Finding the pressure that gives CdCl2 (R-3m) a target volume per atom

For CdCl2 (R-3m) we ask which pressure gives a volume per atom of 22.092 Å³ within 0.300 Å³. The answer comes from a series of PBE+D3(BJ) calculations carried out in CP2K 2026.2. Our choice is restricted to 0, 1.5, 3 and 6 GPa, because these are the only settings at which a run can be done.

The first run, at 0 GPa, gives 25.272 Å³. At this point the value is too high. Recall that pressure lowers the volume per atom. Following this, we move to 1.5 GPa, which gives 23.839 Å³. The linear estimate from the two latest results is about 3.3 GPa. The closest setting to that is 3 GPa, which gives 22.919 Å³. The direction was right, the step too short. At 6 GPa, further on, the result is 21.619 Å³. The settings 3 GPa and 6 GPa are neighbours, and 22.092 Å³ lies between their results. Since neither is close enough, we report 6 GPa as the nearest, with 21.619 Å³. A straight line between the two results would give 22.092 Å³ at about 4.9 GPa.